We searched for the biaxial strain in the (100) plane that brought the minimum direct gap of Zn5Se3S2 (I-4m2) to 2.50 eV, within 0.01 eV, using HSE06 calculations in VASP. The calculations started from crystal structures that had been relaxed with PBE. Calculations were possible only at 0, +0.5, +1 and +1.5 %, so the search was restricted to these settings.

We started at +1.5 %, which gave 2.37 eV.

The first result, obtained at the end of the available range, was too low. Only one direction was left to search, and +0.5 % was tried next. It gave 2.50 eV.

That result was close enough to 2.50 eV, so the search stopped after two runs.